For ReSnSe4 (P3m1), the pressure is sought at which the lattice parameter a equals 3.6670 Å to within 0.0020 Å. The runs were made in VASP with rev-vdW-DF2. The choice of setting is confined to 0, 0.5, 1, 1.5 and 2 GPa, as runs cannot be performed anywhere else.

A first run was made at 1 GPa, giving 3.6750 Å. Because pressure usually shortens the lattice parameters, a value that is too high indicates on which side the next setting should lie. The run is therefore made with 2 GPa. It gives 3.6603 Å.

A linear estimate from the last two runs places the target near 1.54 GPa. The closest available setting is 1.5 GPa, where 3.6671 Å was obtained. As the target is reached within the tolerance, the search is stopped. Three runs were made in all.